For 12 crystals with the zinc-blende structure, a band gap of 4.480 eV is sought, within 0.200 eV. One candidate at a time is calculated, using LAK in VASP.

For each candidate, volume per atom has already been calculated. The results are given in the table.

```
candidate  volume per atom (Å³)
ScN                      14.942
GeC                      12.226
HfN                      14.870
HfC                      16.153
GeTe                     39.625
BN                        5.964
PdSb                     28.643
CdSe                     30.263
GaP                      20.999
GeSn                     30.601
AlN                      10.506
MgTe                     34.630
```

For crystals with the zinc-blende structure, earlier results indicate that a larger volume per atom mostly goes with a smaller band gap. The candidates are chosen with this in mind.

First, PdSb is calculated. The result is 0.000 eV. The result is too low. A smaller volume per atom is therefore sought. BN is chosen (5.964 Å³), and it gives 5.478 eV. By a linear estimate, a volume per atom of about 10.096 Å³ is needed. The closest remaining candidate is AlN (10.506 Å³). The result is 4.376 eV. This is the crystal that was looked for, and the search ends.